The task is to find which of 11 crystals with the half-Heusler structure has a lattice parameter a of 6.338 Å, within 0.020 Å. We calculate the lattice parameter a one candidate at a time with PET-MAD-S 1.6 in UPET. We have the mean atomic mass for all candidates in advance, as listed here.

```
candidate  mean atomic mass (u)
TiRuTe                    92.18
TaIrGe                   148.60
MgCuSb                    69.87
ZnAgP                     68.07
LiGaAu                    91.21
InPtSn                   142.87
AlCuRu                    63.87
YNiSb                     89.79
MgCuBi                    98.94
BaIBr                    114.71
ZnCuAs                    67.95
```

Earlier results show a trend within crystals with the half-Heusler structure. A higher mean atomic mass mostly comes with a larger lattice parameter a, which points to the next candidate. First, AlCuRu yields 5.626 Å. That is too low, so the next candidate has a higher mean atomic mass: TiRuTe, at 92.18 u. It gives 6.106 Å. A straight line through the last two results puts the target at a mean atomic mass of about 105.86 u. The closest remaining candidate is MgCuBi, at 98.94 u, and it gives 6.358 Å. This crystal satisfies the target of 6.338 Å within the tolerance, and the search closes after three runs.